Here we search for the pressure that gives Ta2Nb2VN5 (Imm2) a lattice parameter a of 3.043 Å, within 0.001 Å. Each run is a calculation with PBEsol in VASP. The available settings are 0, 2, 4 and 6 GPa, and runs can only be done at these values.

At 0 GPa, the first calculation gives 3.050 Å. So far the value is too high. Here some physics helps: pressure usually shortens the lattice parameters. Following that, we try 4 GPa and get 3.037 Å.

If we draw a straight line through the last two results, it hits the target at about 2.2 GPa. We run the nearest available setting, 2 GPa, and get 3.043 Å. That is close enough to the target of 3.043 Å, so the search stops here after three runs.